# Crystals that contain phosphorus: screening by lattice thermal conductivity at 300 K

Target: a lattice thermal conductivity at 300 K of 16 W/(m K) (within 1 W/(m K)) among 14 crystals that contain phosphorus. Candidates are calculated one at a time with PBEsol using the unnamed code. Candidates listed with their known mean atomic mass:

```
candidate	mean atomic mass (u)
Ga2InAs2P (P3m1)	73
Al7Sb2As2P3 (R3m)	48
Ga6SbAs3P2 (P3m1)	69
Al6SbAs3P2 (P3m1)	48
AlGa2InP4 (P3m1)	51
AlGaIn2P4 (R3m)	56
Ga4SbAsP2 (I-42m)	67
AlGa3P4 (P3m1)	45
In6SbAs3P2 (P3m1)	91
GaIn5BiP5 (Pmm2)	84
In6SbAs4P (P3m1)	95
Al2Ga2SbP3 (Amm2)	51
Al2In2BiP3 (Amm2)	73
GaIn3P4 (P-43m)	67
```

Among crystals that contain phosphorus, a higher mean atomic mass has mostly gone with a lower lattice thermal conductivity at 300 K in earlier results. The choice of the next candidate relies on this, within crystals that contain phosphorus only.

1. The search begins with Ga6SbAs3P2, whose lattice thermal conductivity at 300 K comes out at 18 W/(m K).
2. Too high: the search moves to a higher mean atomic mass, choosing Ga2InAs2P (73 u). The result is 16 W/(m K).

This matches the target of 16 W/(m K) within the tolerance, so the crystal is the one looked for.